## Search among sheets that contain iodine for a target electron affinity

Aim: among 10 sheets that contain iodine, find one with an electron affinity of 2.769 eV (tolerance 0.070 eV). Each candidate is calculated in turn with PBE+D3(BJ), using Quantum ESPRESSO 7.5. Table of band gaps for the candidates, taken from earlier calculations:

```
candidate                            form  band gap (eV)
AgI                              3 layers          1.485
CdI2       turned 180°, I over a deeper I          2.307
CdGeI4                           3 layers          1.864
HgI2                         single layer          1.841
Sb2S2IBr                     single layer          1.810
AuI                          single layer          1.715
MgI2                turned 180°, I over I          3.517
LiInI2Br2                    single layer          1.713
LiAuI4                       single layer          0.840
BiSbS2I2                         2 layers          1.628
```

Within sheets that contain iodine, earlier results suggest that a larger band gap mostly means a smaller electron affinity. Candidates picked with that in mind. Began with Sb2S2IBr and got 3.840 eV. Too high, so next a crystal with a larger band gap: CdI2 (band gap 2.307 eV), which gives 3.943 eV. Against the rule of thumb, CdI2 ends up further from the target. Evidently the band gap alone does not decide it. Continuing the search. Going to a larger band gap because the value is too high: MgI2, band gap 3.517 eV, result 2.801 eV. This is the crystal sought (target 2.769 eV). Search stopped after three runs.